### Mg4Si2GeSnO12 (P1) and biaxial strain in the (100) plane: a step-by-step search for a wanted band gap

This search asks which biaxial strain in the (100) plane gives Mg4Si2GeSnO12 (P1) a band gap of 2.90 eV, with a tolerance of 0.01 eV. The answer comes from a series of calculations with LDA in SIESTA. For these calculations we started from crystal structures that had been relaxed with PBEsol. Only -1, 0, +1 and +2 % are available as settings for the runs, and any answer must be chosen from among them.

To get started, we calculate at 0 % and obtain 2.78 eV. So far the result is too low. With only one point we do not know which way the setting should move, so a second run at +2 % follows, giving 2.64 eV. The last two runs define a straight line that crosses the target at around -1.7 %. At -1 %, the closest setting to that, the result is 2.89 eV. The result lies within the tolerance, which means the search is finished. Reaching 2.90 eV took three runs.

All the runs from this walk-through are gathered in the next table, listed from first to last.

| strain (%) | band gap (eV) |
|---|---|
| 0 | 2.78 |
| 2 | 2.64 |
| -1 | 2.89 |